## The biaxial strain in the (0001) plane required for a target strain normal to the plane in LiNbO3 (R-3)

We sought the biaxial strain in the (0001) plane at which the strain normal to the plane of LiNbO3 (R-3) reaches 0.39 % within 0.08 %, using PBE calculations in SIESTA. Calculations are available only at the following settings: -2.4, -1.2, +1.2 and +2.4 %.

The first setting, -2.4 %, gives a value of 0.92 %. It is known that a crystal that is stretched in a plane usually gets thinner across it. As the value so far was too high, the search moved to -1.2 %, where the result was 0.40 %. This lies within the tolerance of the target value, and the search therefore stops here.